The biaxial strain in the (0001) plane is sought at which NaScO2 (R-3m) has a minimum direct gap of 4.92 eV (tolerance 0.01 eV). Runs are done with rSCAN in VASP. No settings other than 0, +1.5, +3 and +4.5 % can be run.

At 0 %, the first calculation yields 5.21 eV. Setting +1.5 % was chosen next. The first run, at the end of the available range, had given a value above the target, which leaves only settings on one side. The run with +1.5 % gives 5.12 eV. A straight line through the last two runs reaches the target at about +4.8 %. The nearest available setting, +4.5 %, gives 4.92 eV. This agrees with the target within tolerance, which ends the search.

The following table records each of the runs above in the sequence in which they were made.

```
strain (%)  minimum direct gap (eV)
0                              5.21
1.5                            5.12
4.5                            4.92
```